The task: find the pressure at which Rh (fcc) has a volume per atom of 13.04 Å³, to within 0.03 Å³. We compute with MS2 in GPAW. The set of possible settings consists of 0, 5, 10 and 15 GPa and nothing in between.

The first run, at 0 GPa, gives 13.66 Å³. We know that pressure lowers the volume per atom. With the current value too high, this points to 10 GPa, which yields 13.23 Å³. A straight line through the last two runs reaches the target at about 14.4 GPa. The nearest available setting, 15 GPa, gives 13.05 Å³. The search ends at 15 GPa, where the value of 13.05 Å³ meets the target, after three runs.